The task is to pick, from 12 crystals that contain zinc, a crystal whose effective electron mass is 0.14 mₑ, within 0.01 mₑ. The effective electron mass is computed with PBEsol in VASP, one candidate after another.

For each candidate we already have the band gap from earlier calculations:

```
candidate          band gap (eV)
MgZn2Be2O5 (Cm)              2.3
Zn3SeS2 (P31m)               1.7
Zn3Hg2S5 (R3m)               0.3
ZnInPTe (R3m)                0.5
Mg2Zn2Te3S (Cm)              1.1
ZnSO4 (I-4)                  4.6
ZnBeS2 (P-6m2)               2.1
Zn2Al3GaO8 (R-3m)            3.5
MgZn7S8 (Pm)                 2.2
MgZn3Te4 (P6_3mc)            1.4
Mg3ZnO4 (Cmmm)               3.3
Mg3ZnSi4N8 (P1)              3.7
```

In crystals that contain zinc, the band gap and effective electron mass have tended to move together in earlier results: a larger band gap mostly means a larger effective electron mass. That guides the search. First up is MgZn7S8, and its effective electron mass is 0.18 mₑ. Too high, so the next choice is Zn3SeS2, whose band gap is smaller at 1.7 eV. The result is 0.15 mₑ. This crystal matches the target within tolerance, which ends the search.